The question is which of 14 crystals that contain niobium reaches a formation energy of −0.463 eV/atom, give or take 0.100 eV/atom. Each candidate gets its own PBE calculation in CP2K. What we do know up front is the mean atomic mass of every candidate:

```json
[
  {"candidate": "Ta2Nb2C3N (Cmm2)", "mean atomic mass (u)": 74.7},
  {"candidate": "Nb2O5 (Pmmn)", "mean atomic mass (u)": 38.0},
  {"candidate": "Ti3Nb2N5 (R-3m)", "mean atomic mass (u)": 39.9},
  {"candidate": "TaNbSiC (R3m)", "mean atomic mass (u)": 78.5},
  {"candidate": "NbCrO4 (I4_1md)", "mean atomic mass (u)": 34.8},
  {"candidate": "Ta2Nb2CN3 (Cmm2)", "mean atomic mass (u)": 75.2},
  {"candidate": "ScNbFe4 (P-6m2)", "mean atomic mass (u)": 60.2},
  {"candidate": "Zr2HfNbS8 (Pmm2)", "mean atomic mass (u)": 59.2},
  {"candidate": "NbNiSi2Ge2 (C2)", "mean atomic mass (u)": 58.8},
  {"candidate": "TiNb (Cmmm)", "mean atomic mass (u)": 70.4},
  {"candidate": "Nb3AsP2 (Imm2)", "mean atomic mass (u)": 69.3},
  {"candidate": "TaNbB2O8 (I-4m2)", "mean atomic mass (u)": 35.3},
  {"candidate": "NbNi4 (I4/m)", "mean atomic mass (u)": 65.5},
  {"candidate": "NbP (Cmcm)", "mean atomic mass (u)": 61.9}
]
```

So to pick the next candidate, we lean on what earlier results show for crystals that contain niobium: those with a higher mean atomic mass mostly have a higher formation energy. The first candidate is Nb3AsP2, which gives −0.913 eV/atom. Since the result is below the target, we pick Ta2Nb2CN3 with its higher mean atomic mass of 75.2 u. That gives −1.035 eV/atom. So Ta2Nb2CN3 took us further from the target, even though mean atomic mass said otherwise. Mean atomic mass is only a rough guide, and the search continues. Since the result is below the target, we pick TaNbSiC with its higher mean atomic mass of 78.5 u. That gives −0.436 eV/atom. That's within the tolerance of the target, so we have found our crystal.